Finding the strain along [0001] under uniaxial stress that gives Cd5Te2SeS2 (R3m) a chosen mean nearest-neighbour distance

At what strain along [0001] under uniaxial stress does the mean nearest-neighbour distance of Cd5Te2SeS2 (R3m) come to 2.593 Å, within 0.001 Å? I answered this with Stillinger-Weber calculations in LAMMPS. Only a fixed set of settings was available for the calculations, namely -2.25, -1.5, -0.75 and 0 %, so the answer has to be one of these.

I started at −1.5 %, which gives 2.589 Å. It is known that stretching a crystal usually moves its atoms apart. As the result up to this point was too low, this pointed towards 0 %, which gave 2.601 Å. The last two runs, joined by a straight line, point to about −1.00 %. At −0.75 %, the closest setting to that, the value is 2.595 Å. None of the available settings met the tolerance. The target, 2.593 Å, lies between the results for −1.5 % and −0.75 %, two neighbouring settings, and −0.75 % comes closest with 2.595 Å. Drawing a straight line between the two results gives an estimate of about −1.00 % for the target.

The table below lists all of the runs described above, in the order in which they were carried out.

```
strain (%)  mean nearest-neighbour distance (Å)
−1.5                                      2.589
0                                         2.601
−0.75                                     2.595
```